## C (diamond): locating a target band gap as a function of thickness of a hydrogen-capped film with (111) faces

The thickness of a hydrogen-capped film with (111) faces required for the band gap of C (diamond) to reach 3.12 eV, within a tolerance of 0.02 eV, is located by a series of MS2 runs in GPAW 26.7.0. All calculations were carried out on structures previously relaxed with PBE. Runs could be performed at 6.2, 10.3, 14.4 and 18.6 Å only.

A value of 3.25 eV results from the initial calculation at 10.3 Å.

Since the value is too high and its dependence on the setting is not yet known, a run at 6.2 Å is added, giving 3.44 eV.

The last step went in the wrong direction, so 14.4 Å, on the other side, is tried next, giving 3.12 eV.

The target of 3.12 eV is thus met within the tolerance, and no further runs were required.